The aim here is to find the strain along [010] under uniaxial stress at which the maximum atomic spin moment of FeNi3B2 (Fmm2) reaches 1.781 μB, within 0.010 μB. Calculations with PBEsol in VASP provide the answer. Because runs can only be performed at 0, +1, +2 and +3 %, the question comes down to choosing among these settings.

At 0 %, the opening run comes out at 1.629 μB.

The search began at the edge of the range, where the result turned out too low. That narrowed the options to settings on one side only, and the following run, with +2 %, gives 1.782 μB.

That is within the tolerance, so the search ends there, after two runs.

Between the runs, the value would hit exactly 1.781 μB at about +1.99 %.